To determine the biaxial strain in its plane that gives WSeS (single layer) a mean nearest-neighbour distance of 2.450 Å (within 0.001 Å), I performed calculations with PBEsol+SOC in VASP 6.6.1. The available data are limited to the settings 0, +0.8, +1.6 and +3.2 %.

I started the search at 0 %, where the value comes out as 2.445 Å. The value so far is too low. Since stretching a crystal usually moves its atoms apart, I move to +0.8 %, which gives 2.450 Å. This lies within the tolerance of the target, so I end the search here, after two runs.